Using PBE in Quantum ESPRESSO, we calculate the density of states near the Fermi level of 10 crystals of space group P2_1/m one by one until we find a value within 0.010 states/eV per atom of 0.537 states/eV per atom. Keep in mind that the geometries come from an earlier relaxation with PBEsol.

For each candidate the mean atomic mass is known in advance. The values are as follows.

```
candidate,mean atomic mass (u)
Pd2SiGe,78.4
CoRuB2,45.4
TiPdSi2,52.6
MgSb2,89.3
Pt2SiGe,122.7
NiRuGe2,76.3
Ni2SiGe,54.5
TiIrSi2,74.1
FeCoB2,34.1
NiPtGe2,99.8
```

For crystals of space group P2_1/m, previous results indicate that the density of states near the Fermi level mostly falls as the mean atomic mass rises: a higher mean atomic mass tends to mean a lower density of states near the Fermi level. The choice of candidate follows this trend.

The calculation for CoRuB2, our first candidate, returns 0.859 states/eV per atom.

That is above the target, so the next candidate should have a higher mean atomic mass: MgSb2, whose mean atomic mass is 89.3 u. It gives 0.329 states/eV per atom.

A straight line through the last two results suggests a mean atomic mass near 72.1 u. TiIrSi2, at 74.1 u, is the nearest remaining candidate and yields 0.538 states/eV per atom.

That meets the requirement, and this crystal is the one the search was after. The search took three runs.